**Screening crystals of space group P-62m for a wanted value of the density**

This experiment searches 15 crystals of space group P-62m for a density of 1.195 g/cm³, allowing 0.200 g/cm³ either way. Each candidate is calculated separately with PBE, using the unnamed code.

The following table lists the candidates with their mean atomic mass, which is known beforehand.

```
candidate  mean atomic mass (u)
MoS3                      48.03
Co2Ru                     72.98
Si2Sn                     58.29
Ti6Ge                     51.40
Nb3B5                     41.60
Si5S                      28.75
Si5Se                     36.57
Ti3NO2                    31.60
Sc2As3Se3                 68.95
Li3Si2N                   15.17
Al3B2As                   29.58
Si5O                      26.07
Al5Cu                     33.08
Si5C                      25.41
Be5Ir                     39.55
```

Among crystals of space group P-62m, a higher mean atomic mass has mostly gone together with a higher density in earlier results. The search uses this as a guide.

Si5O is calculated first, and its density is 2.621 g/cm³. Because the last result exceeds the target, Li3Si2N is taken next for its lower mean atomic mass of 15.17 u. Its result is 1.110 g/cm³. This crystal is the one that was looked for, so the search ends here.